We sought the share of Mg replaced by Ca at which the mean nearest-neighbour distance of MgC2 (P4_2/mnm) reaches 1.6517 Å, within 0.0040 Å, using PET-OMAD-S calculations in UPET 0.3.1. Runs are available at 0, 37.5, 62.5, 87.5 and 100 % and at no other settings.

The initial setting of 0 % results in 1.5501 Å. Since the first run was made at an extreme setting and the value obtained was too low, the remaining settings all lie on one side. Of these, 62.5 % is the next, and it gives 1.6218 Å. A linear estimate based on the last two points places the target near 89 %. We therefore ran at 87.5 %, the closest setting available, and obtained 1.6497 Å. With the target of 1.6517 Å now matched within the tolerance, the search ends after three runs.